# A target Debye temperature among crystals of space group P4/mmm

The question here is which of 11 crystals of space group P4/mmm has a Debye temperature of 325.84 K, within 20.00 K. We calculate the Debye temperature for one candidate at a time, using PBEsol in CP2K. Earlier calculations provide the volume per atom of every candidate, as summarized in the following table.

```
candidate   volume per atom (Å³)
Sr2CaAsBr3                  32.6
TiCo2Ir                     12.1
Al2RhRu                     13.3
ScInN2                      12.1
BaTaPO2                     17.0
GePbTeSe                    28.8
BaTaNO2                     13.7
Sn2SN                       19.8
ScAlN2                      10.0
YInN2                       13.7
InBiN2                      15.2
```

In crystals of space group P4/mmm, as earlier results show, the Debye temperature mostly decreases as the volume per atom becomes larger. This served as our guide in the search. Our first candidate, TiCo2Ir, gives a Debye temperature of 491.17 K. The result is above the target. We therefore pick BaTaPO2, whose volume per atom is larger at 17.0 Å³, and obtain 431.27 K. To bring the value down, we take Sn2SN, which has a larger volume per atom (19.8 Å³). This gives 276.34 K. It is worth recording how this search ended. The runs completed so far, read alongside the search rule, indicate that the crystal we are looking for should have a volume per atom between 17.0 Å³ and 19.8 Å³. None of the remaining candidates lies in that window, so the search closes without a result. Of the crystals computed, Sn2SN came closest, with 276.34 K.